At which strain along [11-20] under uniaxial stress does the transverse strain of SiC (P3m1) reach 0.22 %, within 0.04 %? Calculations with HSE06 in the unnamed plane-wave code answer the question. Calculations are available only at -3, -1.5, +1.5 and +3 %.

The calculation at −3 %, the first in the series, gives 0.43 %. So far the value is too high. It is known that a crystal that is stretched in one direction usually shrinks across it, and this points to +1.5 % as the next setting. The calculation there gives −0.22 %. On a straight line through the last two runs, the target falls at roughly −1.5 %. The next run is therefore at −1.5 %, which gives 0.22 %. Since the value is now within the tolerance, no further runs are needed. The search took three runs in all.

The following table gives every run mentioned above, listed in the order they were made.

| strain (%) | transverse strain (%) |
|---|---|
| −3 | 0.43 |
| 1.5 | −0.22 |
| −1.5 | 0.22 |